Dependence of the lattice parameter c of NbSi4Ge2C3 (P3m1) on pressure

The question addressed is at which pressure the lattice parameter c of NbSi4Ge2C3 (P3m1) comes to 16.63 Å, within 0.04 Å. It is answered with SevenNet-l3i5 calculations in SevenNet. Only the settings 0, 3, 6, 9 and 12 GPa are available for runs.

The initial calculation is performed at 0 GPa and yields 16.80 Å. Because pressure usually shortens the lattice parameters, and the value so far is too high, the search was moved to 3 GPa. A value of 16.63 Å was found. With this, 16.63 Å is reached within the tolerance, and no further setting is tried.